For ZnSiN2 (P3m1), the biaxial strain in the (0001) plane is varied until the minimum direct gap comes to 1.897 eV within 0.020 eV, with each run calculated by G0W0@PBE in VASP 6.6.1. All structures come from an earlier relaxation with PBE. Runs are possible only at the following settings: -1.2, 0, +1.2 and +2.4 %.

The search begins at 0 %, which gives 1.785 eV. As the value is below the target and the direction is not yet known, a run at +1.2 % follows. The result is 1.639 eV. From the last two runs, a straight line puts the target at about -0.9 %. Closest to that is -1.2 %, with a result of 1.890 eV. Being within the tolerance, this result concludes the search.